# Search over biaxial strain in the (001) plane for the volume per atom of SiGe2SnO8 (Pmmm)

The biaxial strain in the (001) plane giving SiGe2SnO8 (Pmmm) a volume per atom of 9.929 Å³ (within 0.030 Å³) is sought. Each run uses PBE in VASP. Runs are available only at -1.5, -0.75, 0, +0.75 and +1.5 %.

Initial setting +1.5 %, result 10.313 Å³. The result is too high, and stretching a crystal usually gives it more volume. That points to 0 %, which was run next and gives 10.044 Å³.

From a linear fit to the last two runs, target near -0.64 %. Closest setting -0.75 % gives 9.912 Å³. This is within the tolerance around the target of 9.929 Å³, so the search ends here after three runs.